This search goes through 9 films with (001) faces that contain oxygen for an electron affinity of 4.856 eV, within 0.100 eV. r2SCAN calculations in VASP treat one candidate at a time. The crystal structures were relaxed beforehand with PBEsol. From earlier calculations, the band gap is known for every candidate:

```
candidate,crystal structure,film,band gap (eV)
CaO(001),rock salt,7.2 Å,3.34
TaNO(001),P2_1/c,5.1 Å,2.28
NbInO4(001),P2/c,10.3 Å,3.18
Ti2SeO3(001),–,"9 Å, Se at the surface",1.93
Hf2SeO3(001),–,"10 Å, Se at the surface",2.57
HfO2(001),rutile,8.0 Å,3.80
TeO2(001),P4_12_12,9.3 Å,2.67
ZrO2(001),Pnma,12.9 Å,3.85
Ca3Mo3Se4O8(001),–,"8 Å, Se at the surface",1.16
```

In earlier results for films with (001) faces that contain oxygen, band gap and electron affinity mostly move in opposite directions. A candidate with a larger band gap is therefore expected to have a smaller electron affinity.

Starting with Ti2SeO3(001) gives 5.021 eV. That is too high, so the next candidate has a larger band gap: TaNO(001), at 2.28 eV. It gives 4.863 eV. That matches 4.856 eV within the tolerance. The search stops after two runs.